There are 15 crystals of four elements to choose from, and the aim is a formation energy of -1.7519 eV/atom, within 0.1000 eV/atom. Each candidate's formation energy is computed separately at the PBEsol level in CP2K 2026.2. For each candidate the volume per atom has been computed before, and the results are set out here.

```json
[
  {"candidate": "LaLuAl2O6", "structure": "Imm2", "volume per atom (Å³)": 10.52},
  {"candidate": "CsRbAl2Cl6", "structure": "F-43m", "volume per atom (Å³)": 27.64},
  {"candidate": "Nb2B2SO7", "structure": "Cm", "volume per atom (Å³)": 10.10},
  {"candidate": "HfZnCu2Se4", "structure": "I-4", "volume per atom (Å³)": 22.74},
  {"candidate": "Ni2PdIrSi4", "structure": "Pm", "volume per atom (Å³)": 13.28},
  {"candidate": "ZrHf2SnO8", "structure": "I-42m", "volume per atom (Å³)": 11.15},
  {"candidate": "Ni6PtIrSi8", "structure": "Pm", "volume per atom (Å³)": 12.64},
  {"candidate": "Ba2ZrPbO6", "structure": "P4/mmm", "volume per atom (Å³)": 15.60},
  {"candidate": "HfTiSe2S2", "structure": "C2", "volume per atom (Å³)": 27.54},
  {"candidate": "CdGeBiN", "structure": "P3m1", "volume per atom (Å³)": 23.51},
  {"candidate": "YV2AlO8", "structure": "I-4", "volume per atom (Å³)": 10.49},
  {"candidate": "Mg2GeSnO6", "structure": "R3", "volume per atom (Å³)": 10.93},
  {"candidate": "ZrTiGe2O6", "structure": "Pmm2", "volume per atom (Å³)": 13.23},
  {"candidate": "Na3LiC2O6", "structure": "P-6m2", "volume per atom (Å³)": 12.36},
  {"candidate": "CaYGeH", "structure": "P-6m2", "volume per atom (Å³)": 22.14}
]
```

For crystals of four elements, previous results indicate that the formation energy tends to be higher when the volume per atom is larger. This tendency informs which candidate is tried. For Ni6PtIrSi8, the first crystal calculated, the formation energy is -0.5941 eV/atom. This is too high, so a crystal with a smaller volume per atom is taken next: Nb2B2SO7, whose volume per atom is 10.10 Å³. It gives -2.2269 eV/atom. The two most recent results, taken as lying on a straight line, indicate a volume per atom of approximately 10.84 Å³. Mg2GeSnO6, with 10.93 Å³, is closest to this and yields -2.0584 eV/atom. As the result falls short of the target, the next candidate should have a larger volume per atom. Na3LiC2O6, with 12.36 Å³, yields -1.6908 eV/atom. As the value lies within the tolerance of the target, this crystal is the one sought, found after four runs.